At which biaxial strain in the (001) plane does the volume per atom of Bi2Sb2P3I3 (Cm) equal 31.033 Å³, within 0.010 Å³? PBE+D3(BJ) calculations in CP2K are used to answer this. Runs are available at -1, -0.5, 0, +0.5 and +1 % and at no intermediate or further settings.

At 0 %, the first calculation gives 31.145 Å³.

So far the result is too high. From physics, stretching a crystal usually gives it more volume. Accordingly, -0.5 % was run next, and it gave 31.097 Å³.

The straight line through the two most recent results crosses the target at about -1.17 %. At -1 %, the nearest setting available, the result is 31.039 Å³.

This is sufficiently close to the target of 31.033 Å³, so the search ends after three runs.